At which pressure does the volume per atom of BiSb3Te3Se3 (R3m) reach 27.31 Å³, to within 0.10 Å³? Calculations with LDA in CP2K are used to find out. Only the settings 0, 1.5, 3, 4.5 and 6 GPa are available for calculation.

The search starts at 0 GPa. The result there is 28.86 Å³. The current value is too high. It is known that pressure lowers the volume per atom, so the appropriate next step is 3 GPa, for which the value is 27.28 Å³. The value lies inside the tolerance, so the search finishes with two runs.